The aim is to identify, among 11 crystals that contain silicon, one whose transverse speed of sound equals 1.789 km/s within 0.100 km/s. Each candidate is calculated separately in SevenNet 0.13.0 using SevenNet-l3i5. The values of the mean atomic mass, known beforehand for all candidates, are given in the table below.

```
candidate,structure,mean atomic mass (u)
Sr3Si2Sb4,C2/c,89.56
Pt4Si5Ge3,P-43m,94.89
TiSiO4,P2,23.32
TaSi2C3,Imm2,45.53
NiPdPt2Si4,Pm,83.45
HfTi2WSi4,Pm,71.30
W3Si4Ge2,Fmm2,89.90
ZnSiO3,R3c,28.29
Mg14SiPb,Amm2,35.97
Zr2TaSi9C12,P31m,31.68
V2CoNiSiGe,I2_12_12_1,53.37
```

Previous results for crystals that contain silicon suggest that the transverse speed of sound is mostly lower when the mean atomic mass is higher, and the candidates are chosen accordingly. The search begins with TiSiO4, for which the calculated transverse speed of sound is 2.841 km/s. With the value too high, V2CoNiSiGe is chosen next for its higher mean atomic mass of 53.37 u. The calculation returns 2.474 km/s. That is too high, so the next candidate has a higher mean atomic mass: HfTi2WSi4, at 71.30 u. It gives 2.886 km/s. The result for HfTi2WSi4 runs against the expected trend, moving away from the target. The mean atomic mass therefore offers only partial guidance, and the search continues. With the value too high, Pt4Si5Ge3 is chosen next for its higher mean atomic mass of 94.89 u. The calculation returns 1.196 km/s. From the last two results, a linear estimate suggests a mean atomic mass of about 86.61 u. The nearest candidate still available is Sr3Si2Sb4, with a mean atomic mass of 89.56 u. It returns 1.754 km/s. The deviation from the target is within the tolerance, which identifies this crystal as the one sought.